Here 11 crystals of space group P-6m2 are screened for an elastic constant C12 of 60.7 GPa, with a tolerance of 6.0 GPa, by calculating one candidate after the other with PET-OMat-S in UPET 0.3.1. Here are the values of volume per atom for the candidates, all from earlier calculations:

```json
[
  {"candidate": "Y2NiSi3", "volume per atom (Å³)": 18.5},
  {"candidate": "TiAlW", "volume per atom (Å³)": 16.1},
  {"candidate": "Fe2TeSe", "volume per atom (Å³)": 18.1},
  {"candidate": "Fe6Si2GeSn3", "volume per atom (Å³)": 15.7},
  {"candidate": "Al6CoRh", "volume per atom (Å³)": 14.9},
  {"candidate": "Al7Ag", "volume per atom (Å³)": 16.6},
  {"candidate": "Sc2MnSiN4", "volume per atom (Å³)": 11.6},
  {"candidate": "CaLiAs", "volume per atom (Å³)": 21.7},
  {"candidate": "TaCo6W", "volume per atom (Å³)": 11.8},
  {"candidate": "ZrVC2", "volume per atom (Å³)": 13.1},
  {"candidate": "FeNiTeSe", "volume per atom (Å³)": 17.6}
]
```

Earlier results for crystals of space group P-6m2 show that those with a larger volume per atom mostly have a lower elastic constant C12, which helps guide the choice of the next candidate.

The first candidate is TaCo6W, and its elastic constant C12 comes out at 173.5 GPa.

Being too high, this calls for a candidate with a volume per atom that is larger. Al7Ag, at 16.6 Å³, gives 71.6 GPa.

The last two results, joined by a straight line, suggest a volume per atom of about 17.1 Å³. That makes FeNiTeSe the next choice, with 17.6 Å³, and it returns 63.9 GPa.

This is the one we were after, which ends the search after three runs.